### Determination of the biaxial strain in the (001) plane giving a set volume per atom for Co2Ni3Si10 (Immm)

Question: at which biaxial strain in the (001) plane does the volume per atom of Co2Ni3Si10 (Immm) reach 13.149 Å³, within 0.030 Å³? Answered by calculations with PET-OMat-S in UPET. Only the settings -2, -1, 0, +1 and +2 % are available for calculation.

First run, at 0 %: 13.009 Å³.

The value so far is too low. Since stretching a crystal usually gives it more volume, the next setting is +2 %, on the side this indicates. It gives 13.275 Å³.

The last two runs, joined by a straight line, put the target near +1.1 %. Run at +1 %, the closest available: 13.148 Å³.

That meets the target of 13.149 Å³ within the tolerance, so no further run is needed.